For Cd2Pb3Se5 (C2/m), the task is to find the biaxial strain in the (001) plane at which the band gap comes to 0.91 eV, give or take 0.01 eV. The runs were done with HSE06@PBE in GPAW 26.7.0. For the crystal structures, a relaxation with another method, r2SCAN, was done first. Keep in mind that we can only run the calculations at -2, -1, 0, +1 and +2 %, so the answer has to be one of those settings.

A first run at 0 % gives 0.89 eV.

That is too low, and one run alone does not tell which way to go, so the second run is at +1 %. It gives 0.91 eV. This is close enough to the target of 0.91 eV, and the search ends after two runs.